We looked for the biaxial strain in the (100) plane that brings the density of ZnBeTeSe (Pmm2) to 4.961 g/cm³ (tolerance 0.020 g/cm³), calculating with PET-MAD-S 1.6+D3(BJ) in UPET. Calculations can only be run at the following settings: 0, +1.2, +2.4 and +3.6 %.

A first calculation at 0 % yields 5.080 g/cm³. So far the result is too high, and stretching a crystal usually lowers its density. That points to +1.2 %, which gives 4.973 g/cm³. Close enough to 4.961 g/cm³, so the search is complete.